The aim was to find the share of Ti replaced by Hf at which the distance to the site's neighbours of TiSi (Pnma) reached 2.681 Å, within 0.004 Å. This was done with PBEsol calculations in VASP 6.6.1. Runs were possible at 0, 6.25, 12.5 and 25 % and at no intermediate or further settings.

The search began at 0 %, which gave 2.603 Å. Since the first run was at the limit of the range and gave too low a value, every remaining candidate lay on one side of it. The following run used 6.25 % and returned 2.661 Å. That step moved towards the target without reaching it, and a run further on, at 12.5 %, gave 2.662 Å. Since the last step had not gone far enough, the search continued in the same direction to 25 %, which gave 2.681 Å. The search was therefore finished, having reached 2.681 Å within the tolerance.